Among 15 crystals that contain selenium, which one has a transverse speed of sound close to 2.111 km/s? We accept anything within 0.050 km/s. Each run is an HSE06 calculation in VASP 6.6.1. For each candidate, the mean atomic mass is already known. Here it is:

| candidate | structure | mean atomic mass (u) |
|---|---|---|
| CaMgInAgSe4 | I-4 | 75.4 |
| Au2Se | Pn-3m | 157.6 |
| Cd2SeS | I-42d | 84.0 |
| GaAgSe2 | I-42d | 83.9 |
| CdSe | wurtzite | 95.7 |
| Mg2AlAgSe4 | I-42m | 62.4 |
| Ga2SiSe | I-42d | 61.6 |
| Cd2SeS | P3m1 | 84.0 |
| Mg4Se3S | P-43m | 45.8 |
| Ca2InAgSe4 | I-42m | 77.3 |
| Mg2InAgSe4 | I-42m | 73.4 |
| AlCuSe2 | I-42d | 62.1 |
| MgCdSe2 | P-4m2 | 73.7 |
| MgSe | zinc blende | 51.6 |
| Cd4TeSeS2 | I-4 | 90.0 |

Earlier results give us a hint for crystals that contain selenium. Those with a higher mean atomic mass mostly have a lower transverse speed of sound. We let this guide the choice. Take Au2Se first. It gives 0.725 km/s. The value is below the target. Next comes a crystal with a lower mean atomic mass: Cd4TeSeS2, at 90.0 u. Its result is 1.798 km/s. Fit a line through the two latest results. It suggests a mean atomic mass of roughly 70.3 u. Among the rest, Mg2InAgSe4 is closest with 73.4 u. That gives 1.897 km/s. Too low. We move to Mg2AlAgSe4, whose mean atomic mass is lower at 62.4 u. That gives 2.125 km/s. That result falls inside the tolerance. The search ends here with this crystal, after four runs.